**Picking one of the crystals of space group R3m by its isotopically pure lattice thermal conductivity at 300 K**

The question was which of 10 crystals of space group R3m had an isotopically pure lattice thermal conductivity at 300 K of 7 W/(m K), within 1 W/(m K). We calculated the isotopically pure lattice thermal conductivity at 300 K one candidate at a time, with PBEsol in the unnamed code. Earlier calculations gave the transverse speed of sound of each candidate. The table lists them.

| candidate | transverse speed of sound (km/s) |
|---|---|
| Ga5Sb4As | 2.40 |
| Al5Sb4As | 2.70 |
| Cd4HgTe3Se2 | 1.51 |
| In7Sb3As4 | 1.98 |
| Al7Sb6As | 2.67 |
| SnPb3Te2Se2 | 1.92 |
| In4SbAs2P | 2.12 |
| CdPb3Te2Se2 | 1.59 |
| Ga5Sb3P2 | 2.66 |
| In5Sb4As | 1.93 |

For crystals of space group R3m, earlier data linked transverse speed of sound and isotopically pure lattice thermal conductivity at 300 K. A higher transverse speed of sound mostly came with a higher isotopically pure lattice thermal conductivity at 300 K. That guided which candidate we tried.

Ga5Sb4As was calculated first. The isotopically pure lattice thermal conductivity at 300 K was 18 W/(m K).

This was too high. We picked SnPb3Te2Se2, with a lower transverse speed of sound of 1.92 km/s. The result was 1 W/(m K).

Fitting a straight line to the last two results gave a transverse speed of sound of about 2.09 km/s. The next run was on In4SbAs2P, with 2.12 km/s. The value was 10 W/(m K).

A straight line through the last two results put the target at a transverse speed of sound of about 2.05 km/s. Of the crystals left, In7Sb3As4 came nearest, with 1.98 km/s. It gave 8 W/(m K).

That was within the tolerance, so this crystal was the one sought. No more crystals were tried.